### Ti3Mo2C2N3 (R3m): lattice parameter c against pressure

For Ti3Mo2C2N3 (R3m), the pressure is adjusted until the calculated lattice parameter c lies within 0.030 Å of 36.861 Å. All runs use PET-OMat-S in UPET. Calculations are available only at the following settings: 0, 4, 8, 12 and 16 GPa.

The search begins at 0 GPa, where the value obtained is 37.475 Å. Present result: too high. Relevant relation: pressure usually shortens the lattice parameters. Next setting: 4 GPa. Result at 4 GPa: 37.293 Å. A straight line through the last two runs reaches the target at about 13.5 GPa. The nearest available setting is 12 GPa, which gives 36.995 Å. A straight line through the two most recent runs puts the target at roughly 15.6 GPa. The next run uses 16 GPa, the closest possible setting, and yields 36.857 Å. The deviation from 36.861 Å is within the tolerance. The search is complete after four runs.